# Finding the pressure at which Ba2NbBiO6 (P4/mmm) reaches a target lattice parameter c

To find the pressure that brings the lattice parameter c of Ba2NbBiO6 (P4/mmm) to 8.50 Å (tolerance 0.01 Å), we ran a series of PBEsol calculations in VASP 6.6.1. Only the settings 0, 2, 4 and 6 GPa are accessible in the present set of runs.

We started at 6 GPa, which gives 8.42 Å. At this stage the result was too low. It is known that pressure usually shortens the lattice parameters, so 4 GPa was chosen next, giving 8.46 Å. A straight line through the last two runs reaches the target at about 2.0 GPa. The nearest available setting, 2 GPa, gives 8.50 Å. The result agrees with the target of 8.50 Å within the tolerance, so the search stopped here.